We want to find the thickness of a film with (11-20) faces at which Be2CdHgS4 (P3m1) has a band gap of 2.23 eV, allowing 0.05 eV either way. Each run is a calculation with PBE+D3(BJ) in SIESTA 5.4.2. The structures used here were relaxed beforehand with PBEsol, another method. Runs are available at 3.7, 5.6, 7.5 and 9.3 Å and at no other settings.

The first run, at 9.3 Å, gives 1.80 eV. The value from the first run, made at the end of the range, is too low. The remaining settings all lie on one side, so 5.6 Å comes next. It yields 2.25 eV. This lies within the tolerance, so we are done.